Using PBEsol in CP2K 2026.2, we search 12 crystals that contain vanadium for one with an effective hole mass of 1.94 mₑ, allowing a deviation of 0.07 mₑ. Candidates are calculated one at a time. The minimum direct gap of each candidate is known from earlier calculations and is listed below.

```
candidate,structure,minimum direct gap (eV)
YV2GaO8,I-4,1.802
YV2AlO8,I-4,2.062
VAg3O4,C2/c,1.008
TaVP2O10,Amm2,1.957
LuYV2O8,I-4,2.611
VCoSi,half-Heusler,1.048
Ba2VInO6,Fm-3m,1.772
YV2InO8,I-4,2.008
TaNb2VO10,Cm,1.007
LuVO4,I4_1/amd,2.877
NbVO5,Pmn2_1,1.965
VFeBi,half-Heusler,0.868
```

For crystals that contain vanadium, a larger minimum direct gap has mostly gone together with a larger effective hole mass in earlier results, and this helps us decide which candidate to try.

The search starts with TaVP2O10, which gives 1.25 mₑ.

That is too low. Moving to a larger minimum direct gap, we take YV2AlO8, whose minimum direct gap is 2.062 eV. Its result is 1.63 mₑ.

The value falls short of the target, so we go to a larger minimum direct gap. For LuYV2O8 (minimum direct gap 2.611 eV), the result is 1.98 mₑ.

That is close enough to 1.94 mₑ, and the search among the crystals is complete.